# Tuning the lattice parameter a of Ag5Br4F (I4/mmm) by pressure

The pressure giving Ag5Br4F (I4/mmm) a lattice parameter a of 8.880 Å (within 0.030 Å) is sought. Each run uses PBEsol in SIESTA 5.4.2. Runs are available only at 0, 1.5, 3 and 6 GPa.

At 0 GPa: 9.137 Å. The result is too high, and pressure usually shortens the lattice parameters. That points to 3 GPa, which was run next and gives 8.960 Å. Continue further, to 6 GPa: 8.826 Å. The two neighbouring settings 3 GPa and 6 GPa bracket the target of 8.880 Å, yet both results are outside the tolerance, so the search stops here. Nearest result: 8.826 Å, for 6 GPa. Linear estimate of where the target would be reached: 4.8 GPa.